## The biaxial strain in the (001) plane needed for a given strain normal to the plane of SiGe3Sn2 (Imm2)

This section finds the biaxial strain in the (001) plane at which the strain normal to the plane of SiGe3Sn2 (Imm2) comes to 0.9 %, within 0.1 %, using calculations with PET-OMat-S in UPET. Calculations are available only at -1, -0.5, +0.5 and +1 %.

The first run, at +1 %, gives -0.9 %. So far the value is too low. It is known that a crystal that is stretched in a plane usually gets thinner across it, and this points to +0.5 % as the next setting. The calculation there gives -0.4 %. A straight line through the last two runs reaches the target at about -0.80 %. The nearest available setting is -1 %, which gives 0.9 %. The result is within the tolerance, and with that the search is complete after three runs.